Here is the search for a band gap of 1.573 eV, within 0.100 eV, among 10 crystals of space group C222_1. Each candidate was calculated in turn with HSE06@PBE in GPAW 26.7.0. The crystal structures were relaxed with r2SCAN before these calculations.

For guidance I had the mean atomic mass of all candidates already, as in this table.

| candidate | mean atomic mass (u) |
|---|---|
| K4ZnSb2 | 66 |
| K4ZnP2 | 41 |
| Na2ZnSiO4 | 25 |
| AlGa2AsP2 | 51 |
| SiGe2 | 58 |
| SiO2 | 20 |
| Na2HgSiO4 | 42 |
| Ga2InN3 | 49 |
| SnSiO4 | 35 |
| K4ZnAs2 | 53 |

Earlier results for crystals of space group C222_1 show that those with a higher mean atomic mass mostly have a smaller band gap, so I used that to guide the choice.

SnSiO4 came first and gave 4.933 eV.

With the result too high, SiGe2 came next because of its higher mean atomic mass (58 u). It gave 1.276 eV.

Drawing a straight line through the last two points suggests a mean atomic mass of roughly 56 u. The closest remaining candidate is K4ZnAs2, at 53 u, which gave 1.476 eV.

Since this is within the tolerance, this crystal is the answer, found after three runs.